This memo tracks a search on SnPbO3 (cubic perovskite). The pressure is varied until the density is 8.735 g/cm³ within 0.030 g/cm³. All runs use BLYP in VASP. The calculations cover 0, 3, 6 and 9 GPa. No other settings are available.

First run, at 0 GPa: 8.566 g/cm³. The last result was too low. The next step follows because pressure raises the density. It is 6 GPa, which gives 8.916 g/cm³. By a straight line through the last two results, the target lies at about 2.9 GPa. Closest setting: 3 GPa. It gives 8.748 g/cm³. This falls within the tolerance, and the search is done.

Table of all runs, in the order performed:

\begin{tabular}{lr}
\hline
pressure (GPa) & density (g/cm³) \\
\hline
0 & 8.566 \\
6 & 8.916 \\
3 & 8.748 \\
\hline
\end{tabular}